The in-plane stress of PtS2 (CdI2 type) is to be brought to 2.033 GPa, within 0.400 GPa, by adjusting the biaxial strain in the (0001) plane. All runs use PBE+D3(BJ) in the unnamed code. The runs were restricted to -1.6, -0.8, +0.8 and +1.6 %, and no other settings can be evaluated.

The run at −0.8 % returns −1.903 GPa.
At this stage the result is too low. It is known that more stretching needs more tensile stress. The search therefore moves to +1.6 %, where the value is 3.895 GPa.
On a linear estimate from the last two runs, about +0.83 % is required. The run at +0.8 %, closest to this, gives 1.972 GPa.
The target is thereby reached within the tolerance, which ends the search after a total of three runs.